We searched for the strain along [100] under uniaxial stress at which the uniaxial stress of ScAlIn4N6 (Cm) equals 1.8 GPa to within 0.3 GPa. All runs used PBE as implemented in VASP. Calculations are available only at -2, -1, +1 and +2 %.

A first calculation at -2 % yielded -3.2 GPa. So far the result is too low. It is known that more stretching needs more tensile stress. The search therefore moves to +1 %. There the value is 1.6 GPa. This meets the tolerance. In total, the search required two runs.